We searched 9 crystals of space group P6/mmm for a c-axis Drude plasma energy of 8.75 eV within 0.20 eV, calculating one candidate at a time with PBEsol in the unnamed plane-wave code.

From earlier calculations, the candidates have the following Fermi velocities:

```
candidate  mean Fermi velocity (×10⁵ m/s)
VB2                                   5.0
VGa2                                  2.8
TaP2                                  7.1
VAl2                                  2.4
ScP2                                  8.1
TaB2                                  8.9
YC2                                   6.3
SrGa2                                 5.3
NbC2                                  8.4
```

Earlier results for crystals of space group P6/mmm show that those with a higher Fermi velocity mostly have a higher c-axis Drude plasma energy, which guides the choice.

1. First up is NbC2: 10.48 eV.
2. Too high. Next is YC2, with the lower Fermi velocity of 6.3 ×10⁵ m/s, giving 6.97 eV.
3. From a straight line through the last two points, the Fermi velocity should be near 7.4 ×10⁵ m/s. We choose TaP2, with 7.1 ×10⁵ m/s, and obtain 9.79 eV.

The search ends without a match. The results so far and the search rule put the wanted Fermi velocity between 6.3 ×10⁵ m/s and 7.1 ×10⁵ m/s, and no untried candidate falls in that range. The closest result was that of TaP2, at 9.79 eV.